At what pressure does TiNiGe (half-Heusler) have a volume per atom of 13.63 Å³, within 0.05 Å³? Calculations with PBEsol in VASP 6.6.1 answer this. Of all possible settings, only 0, 3, 6 and 12 GPa are covered by calculations.

The search begins at 0 GPa, with a result of 14.57 Å³. The value so far is too high. Since pressure lowers the volume per atom, the next setting is 3 GPa, on the side this points to. It gives 14.31 Å³.

Drawing a straight line through the two latest results puts the target near 10.8 GPa. At 12 GPa, the nearest setting, the result is 13.66 Å³. The search is complete after three runs, since the result lies within the tolerance.